My target is a density of 5.19 g/cm³ for TiV4Si3 (I4/mcm), with a tolerance of 0.02 g/cm³. I vary the biaxial strain in the (001) plane and calculate each setting with SevenNet-0 in SevenNet. Runs are possible only at -3, -1.5, 0, +1.5 and +3 %, so the answer has to come from these settings.

My first calculation was at +3 %. The result is 5.02 g/cm³. The value so far was too low. Since stretching a crystal usually lowers its density, I moved to 0 %, on the side this points to, and obtained 5.19 g/cm³. With that, the target of 5.19 g/cm³ is met within the tolerance, after two runs in total.